The question is at which biaxial strain in the (001) plane the density of Ti3Zn (Pmm2) reaches 5.59 g/cm³, within 0.01 g/cm³. Calculations with PBEsol in VASP 6.6.1 answer it. We can run calculations at the following settings only: -1.5, -0.75, 0, +0.75 and +1.5 %.

At −0.75 %, the first run gives 5.54 g/cm³.

The last value was too low. It is known that stretching a crystal usually lowers its density. We therefore try −1.5 %. With this setting the result is 5.59 g/cm³.

This value is close enough to 5.59 g/cm³. The search ends after two runs.